This search looks among 16 crystals that contain arsenic for one with an elastic constant C11 of 95 GPa, within 4 GPa. Candidates are calculated one by one with MACE-MPA-0 in MACE. The table below shows the volume per atom for each candidate. The values come from earlier calculations.

| candidate | structure | volume per atom (Å³) |
|---|---|---|
| LiZnAs | half-Heusler | 17.88 |
| Ga7As3P4 | R3m | 22.03 |
| Al5As4P | I-4 | 22.81 |
| GaIn3Sb2As2 | P3m1 | 31.54 |
| CeGaNi2As | I4mm | 16.74 |
| Al3Ga4As6P | I-4m2 | 23.10 |
| AlGa5SbAs5 | P3m1 | 24.63 |
| In4CdAs4Te | R3m | 31.03 |
| AlBAsN | P3m1 | 12.72 |
| Al4Sb2AsN | R3m | 22.76 |
| In4SbAsP2 | I-42m | 29.51 |
| In3As2P | I-4m2 | 28.62 |
| SrVNiAs2 | I-4m2 | 19.97 |
| Al8Sb3As3P2 | P3m1 | 24.85 |
| Al3B2As3P2 | R3m | 18.80 |
| Cd2BiAsTe6 | P31m | 32.81 |

Earlier results for crystals that contain arsenic show a trend. Those with a larger volume per atom mostly have a lower elastic constant C11. We use this to guide the choice. The search begins with Ga7As3P4. Its elastic constant C11 is 134 GPa. This is too high, so the next candidate has a larger volume per atom: In3As2P, with 28.62 Å³. It gives 95 GPa. This is the crystal we were looking for. No more candidates are needed.